### Pressure required for a target lattice parameter c in PtIr5W6 (Pmm2)

The question addressed is at which pressure the lattice parameter c of PtIr5W6 (Pmm2) comes to 4.7836 Å, within 0.0020 Å. It is answered with PBEsol calculations in GPAW. Runs are possible only at the following settings: 0, 2.5, 5 and 10 GPa.

A value of 4.8277 Å results from the initial run at 0 GPa. The value obtained so far is too high. Since pressure usually shortens the lattice parameters, 2.5 GPa was run next, and 4.8161 Å was obtained.

The last two runs, joined by a straight line, point to about 9.5 GPa. The nearest setting that can be used is 10 GPa, where 4.7830 Å is found. This is within the tolerance, and the search ends after three runs.

All runs are reported below in the sequence in which they were performed.

\begin{tabular}{lr}
\hline
pressure (GPa) & c (Å) \\
\hline
0 & 4.8277 \\
2.5 & 4.8161 \\
10 & 4.7830 \\
\hline
\end{tabular}